Calculations with SIESTA, using PBE, are employed to determine the thickness of a film with (111) faces at which the density of states near the Fermi level of Ni (fcc) equals 1.749 states/eV per atom to within 0.007 states/eV per atom. The crystal structures had previously been relaxed with LDA. Calculations are, however, available only at 4, 5.9, 7.9 and 9.9 Å, so the answer must be drawn from these settings alone.

A first calculation at 9.9 Å produces 1.625 states/eV per atom.

5.9 Å is taken next, because the first run, made at the outermost setting, returned a value that was too low and so left only one direction open. The value at 5.9 Å is 1.748 states/eV per atom. As this is within the tolerance of the target, the search is complete, having required two runs in all.